At which biaxial strain in the (001) plane does the minimum direct gap of Si2N2O (Cmc2_1) come to 5.18 eV within 0.02 eV? This was determined from a series of PBEsol calculations performed with VASP. Runs are available at -2.4, -1.6, -0.8 and 0 % and at no other settings.

A calculation at 0 % gives a value of 4.94 eV. An undershoot at the very first run, which used the outermost setting, leaves a single direction open. Moving one step in that direction, to −1.6 %, gives 5.18 eV. This meets the target within the tolerance, and the search is therefore complete.